Among 14 crystals that contain magnesium, one with an effective electron mass of 0.064 mₑ, within 0.008 mₑ, is sought. Each candidate gets its own HISS calculation in the unnamed code. Earlier calculations give the band gap of every candidate:

| candidate | band gap (eV) |
|---|---|
| MgS (wurtzite) | 5.1 |
| Mg2AlAgSe4 (I-42m) | 3.3 |
| MgBePb2As4 (I-4) | 0.7 |
| Mg2GaAgTe4 (I-42m) | 2.6 |
| MgCuAgSiSe4 (I-4) | 2.4 |
| MgZnS2 (P3m1) | 4.2 |
| MgCu2SiSe4 (I-42m) | 2.6 |
| MgAg2SnTe3S (Cc) | 1.2 |
| MgBeGe2As4 (I-4) | 1.7 |
| MgHg4Se5 (I-4m2) | 0.7 |
| MgBeSi2As4 (I-4) | 2.1 |
| MgAg2SiSe4 (I-42m) | 2.3 |
| MgHg4S5 (I-4m2) | 1.4 |
| MgGaInSe4 (R3m) | 0.8 |

For crystals that contain magnesium, earlier calculations found a larger effective electron mass mostly where the band gap is larger. The next candidate is picked on that basis.

A first calculation for MgZnS2 gives 0.233 mₑ. The value lies above the target. A smaller band gap is called for, and MgHg4S5, at 1.4 eV, gives 0.134 mₑ. Since the value is too high, MgHg4Se5 is tried next for its smaller band gap of 0.7 eV. It gives 0.067 mₑ. Found after three runs: this crystal is within the tolerance of the target value.